Among 9 crystals of space group I4mm, I look for one whose bulk modulus is 232.3 GPa within 7.0 GPa. Each candidate gets its own PET-OMat-S calculation in UPET. I list below the known mean nearest-neighbour distance of the candidates, as obtained in earlier calculations.

```
candidate,mean nearest-neighbour distance (Å)
Ti3CrMoN5,2.0793
Zr3Hf2CN4,2.2670
Fe2Co3Ni2,2.4710
Ni6SiTe2,2.4684
SrPtSn3,2.8462
YNbPd,2.8901
Li4Zr3Ti,3.0044
Ni2Pt2Si3Ge,2.3987
WSiGe,2.6503
```

Earlier results for crystals of space group I4mm show that those with a larger mean nearest-neighbour distance mostly have a smaller value of bulk modulus. I use this to choose the next candidate.

1. The search begins with Fe2Co3Ni2. Its bulk modulus is 169.8 GPa.
2. That is too low, so I take a crystal with a smaller mean nearest-neighbour distance next: Ti3CrMoN5, whose mean nearest-neighbour distance is 2.0793 Å. It gives 266.7 GPa.
3. A linear estimate from the last two results gives a mean nearest-neighbour distance of roughly 2.2184 Å. The closest remaining candidate is Zr3Hf2CN4 (2.2670 Å), which yields 236.2 GPa.

With this crystal the search is complete after three runs.